## Finding the share of Ni replaced by Pd that gives FeNiB2 (Pmn2_1) a chosen lattice parameter a

The aim is to find the share of Ni replaced by Pd at which FeNiB2 (Pmn2_1) has a lattice parameter a of 3.155 Å, to within 0.004 Å. Each trial setting is calculated with PBE using VASP 6.6.1. Runs are available at 0, 25, 75 and 100 % and at no other settings.

The first run, at 75 %, gives 3.140 Å. The result is too low, but a single run says nothing about which way to go. A second run at 25 % gives 3.096 Å. Fitting a straight line through the last two runs, we expect the target near 92 %. The closest setting available is 100 %, and there the result is 3.153 Å. The result is close enough to the target of 3.155 Å, and no further runs are needed.